## Share of As replaced by C needed for a target lattice parameter b in Al4As3P (Amm2)

Target: lattice parameter b of Al4As3P (Amm2) at 7.7086 Å ± 0.0200 Å. Variable: share of As replaced by C. Method PET-OMat-S, program UPET. Runs are available only at 0, 5.56, 8.33 and 16.67 %.

At 8.33 %: 7.9109 Å. Above target, direction unknown from one point. Second run at 5.56 % gives 7.9495 Å. Wrong direction. Next at 16.67 %, on the other side: 7.7041 Å. That meets the tolerance. No further runs needed. By interpolation, 7.7086 Å falls at roughly 16.49 %.

The runs so far are listed below in chronological order.

| share replaced (%) | b (Å) |
|---|---|
| 8.33 | 7.9109 |
| 5.56 | 7.9495 |
| 16.67 | 7.7041 |